Which of the crystals of space group I-4m2 that contain phosphorus has the wanted estimated Vickers hardness

Among 8 crystals of space group I-4m2 that contain phosphorus, which one has an estimated Vickers hardness of 6.66 GPa to within 0.10 GPa? We calculate the estimated Vickers hardness with LDA in GPAW 26.7.0, taking one candidate at a time.

As a starting point, earlier calculations supply the bulk modulus of each candidate, summarised below.

```
candidate  bulk modulus (GPa)
Al2GaAs2P               80.78
AlGa2SbP2               77.58
Al2BAs2P                96.59
AlGa2P2N               115.46
AlIn2AsP2               73.73
Al2InAs2P               75.06
AlGa2AsP2               86.19
In2BAsP2                85.53
```

The search is guided by a trend seen in earlier results for crystals of space group I-4m2 that contain phosphorus, namely that those with a higher bulk modulus mostly also have a higher estimated Vickers hardness.

The first candidate is AlGa2P2N. Its estimated Vickers hardness is 8.68 GPa. Since the value is too high, we choose AlGa2AsP2, which has a lower bulk modulus of 86.19 GPa. The calculation yields 7.26 GPa. From a straight line through the two latest results, the target should be near a bulk modulus of 73.82 GPa. The nearest candidate left is AlIn2AsP2, at 73.73 GPa, with a result of 5.34 GPa. If the value changed linearly with the bulk modulus, the target would lie at about 82.30 GPa. Of the candidates still open, Al2GaAs2P (80.78 GPa) is the closest, and it gives 6.68 GPa. This crystal therefore meets the target of 6.66 GPa within the tolerance, and the search ends after four runs.